## Selection of a crystal with a chosen change in volume per atom from point defects in crystals that contain tantalum

Among 11 point defects in crystals that contain tantalum, one is sought whose change in volume per atom equals -1.33 % to within 0.10 %. Candidates are calculated one by one with PBE+D3(BJ) in VASP 6.6.1. Earlier calculations provide the following distance to the site's neighbours for the candidates.

| candidate | crystal structure | defect | mean distance to neighbours (Å) |
|---|---|---|---|
| HfTaSe4 | P-6m2 | As-doped, cell of 24 atoms | 2.670 |
| TaWSe4 | P-6m2 | 6.25% Bi | 3.002 |
| TaMoSeS3 | P3m1 | Re-doped, cell of 24 atoms | 2.404 |
| TaWSeS3 | P3m1 | Cl-doped, cell of 24 atoms | 2.480 |
| TaMoSe4 | P-6m2 | Cl-doped, cell of 24 atoms | 2.560 |
| Ta2ZnS4 | P-3m1 | Cd-doped, cell of 28 atoms | 2.607 |
| TaNbSe3S | P3m1 | Te-doped, cell of 36 atoms | 2.791 |
| TaMoTeSe3 | P3m1 | V-doped, cell of 24 atoms | 2.537 |
| Ta2Mo2TeS7 | Cm | 14.3% As | 2.671 |
| TaNbW2Se8 | Pmm2 | As-doped, cell of 24 atoms | 2.590 |
| TaW2MoS8 | P-6m2 | Te-doped, cell of 36 atoms | 2.780 |

For point defects in crystals that contain tantalum, earlier results indicate that the change in volume per atom is mostly larger where the distance to the site's neighbours is larger. This serves as a guide.

Starting with V-doped TaMoTeSe3, the result is -0.96 %. To bring the value down, a candidate with a smaller distance to the site's neighbours is taken: Cl-doped TaWSeS3, at 2.480 Å. The result is -1.27 %. The search is complete. This crystal is the one that was looked for.